## Searching crystals of three elements for a target transverse speed of sound

The search covers 13 crystals of three elements and seeks a transverse speed of sound of 3.957 km/s, within 0.100 km/s, using PET-MAD-S 1.6+D3(BJ) in UPET for one candidate after another. The following table gives the mean nearest-neighbour distance of each candidate from earlier calculations.

| candidate | mean nearest-neighbour distance (Å) |
|---|---|
| Ca4CI4 (I4/mmm) | 2.925 |
| Ba3SrF8 (Pm-3m) | 2.574 |
| GaInSb2 (P-4m2) | 2.701 |
| Cd4Te3Se (P-43m) | 2.730 |
| NaBiS2 (Cmmm) | 2.807 |
| LiAsH6 (R-3) | 1.649 |
| Al5InP6 (C222) | 2.375 |
| NaBiF4 (R-3m) | 2.335 |
| MgSnO3 (R-3) | 2.034 |
| YScN2 (P4/nmm) | 2.235 |
| Al2AsP (P-4m2) | 2.392 |
| AlIn4Sb5 (R3m) | 2.764 |
| B2PN (P-4m2) | 1.745 |

For crystals of three elements, earlier results link a larger mean nearest-neighbour distance to a lower transverse speed of sound in most cases. The choice of the next candidate follows this trend. A calculation for GaInSb2, the first candidate, gives a transverse speed of sound of 2.049 km/s. Too low. A candidate with a smaller mean nearest-neighbour distance follows, namely YScN2 at 2.235 Å, and yields 5.168 km/s. The last two results, joined by a straight line, point to a mean nearest-neighbour distance of about 2.416 Å. Al2AsP (2.392 Å) lies nearest and gives 3.747 km/s. By a linear estimate, the target corresponds to a mean nearest-neighbour distance of about 2.369 Å. Of the candidates left, Al5InP6 with 2.375 Å comes closest and returns 3.906 km/s. The search ends here, after four runs, with this crystal as the answer.